## Tuning the density of Mg2ZnCdSeS3 (Cm) by biaxial strain in the (001) plane

This experiment determines, with r2SCAN in VASP, the biaxial strain in the (001) plane at which Mg2ZnCdSeS3 (Cm) has a density within 0.005 g/cm³ of 3.610 g/cm³. The available settings are limited to -2.4, -1.2, 0, +1.2 and +2.4 %, and each run uses one of these.

The first run is made at 0 % and gives 3.582 g/cm³. The current result is too low. It is known that stretching a crystal usually lowers its density, so the search moves to −2.4 %, where the value is 3.641 g/cm³. The last two runs, joined by a straight line, place the target at about −1.1 %. At −1.2 %, the nearest setting available, the result is 3.609 g/cm³. This is within the tolerance, and the search ends.